**Finding the biaxial strain in its plane that gives a target effective hole mass for Ge2SeS (single layer)**

For Ge2SeS (single layer), I searched for the biaxial strain in its plane that gives an effective hole mass of 0.153 mₑ within 0.006 mₑ, using PBEsol in VASP 6.6.1. The setting can only take the values -2, -1, 0, +1 and +2 %.

I began at +1 % and got 0.207 mₑ.

Too high. With a single point the direction is unknown, so a second run at +2 %: 0.251 mₑ.

The last two runs, joined by a straight line, reach the target at roughly -0.2 %. At 0 %, the nearest possible setting, the result is 0.169 mₑ.

Continuing in the same direction to -1 % gives 0.140 mₑ.

The search ends without a setting inside the tolerance. 0.153 mₑ lies between the results of the neighbouring settings -1 % and 0 %. Of the two, -1 % is closer, with 0.140 mₑ. Drawing a straight line between both results gives about -0.6 % at the target.